Among 11 crystals that contain scandium, one is wanted with a maximum zone-centre phonon frequency without LO shift of 339.3 cm⁻¹, give or take 20.0 cm⁻¹. The maximum zone-centre phonon frequency without LO shift comes from LDA calculations in CP2K 2026.2, run for one candidate at a time.

For each candidate, the volume per atom is known from earlier calculations:

```
candidate   structure  volume per atom (Å³)
Sc4GeTe7        P-3m1                27.701
ScGaN2           P3m1                12.499
Sc2InN3         P-3m1                11.381
ScInGeTe4         R3m                28.188
ScInO3            R3c                11.887
ScAl3      Cu3Au type                16.252
ScAsTe2Se         R3m                25.242
YScP2          P4/mmm                19.619
YScN2          P4/mmm                12.515
Sc2BC2         I4/mmm                11.211
YSc2N3          P-3m1                11.881
```

The choice here is guided by earlier results for crystals that contain scandium, where a larger volume per atom has mostly come with a lower maximum zone-centre phonon frequency without LO shift. The search starts with YSc2N3, which gives 626.2 cm⁻¹. Since the result is above the target, a crystal with a larger volume per atom comes next. YScP2, at 19.619 Å³, gives 348.5 cm⁻¹. That is close enough to 339.3 cm⁻¹, which makes this the crystal the search was after.